Finding the biaxial strain in the (10-10) plane that gives a target mean nearest-neighbour distance for InSe (R3m)

Question: at what biaxial strain in the (10-10) plane does the mean nearest-neighbour distance of InSe (R3m) reach 2.6469 Å, within 0.0007 Å? I answered this with MACE-MPA-0+D3(BJ) calculations in MACE 0.3.16. The setting can only take the values -2.4, -1.2, 0, +1.2 and +2.4 %.

At +1.2 % the result is 2.6607 Å.

The value so far is too high. Since stretching a crystal usually moves its atoms apart, the next setting to try is -1.2 %, which gives 2.6533 Å.

A straight-line estimate through the last two runs gives about -3.3 %. Running the nearest setting, -2.4 %, yields 2.6471 Å.

This meets the target within the tolerance. Total: three runs.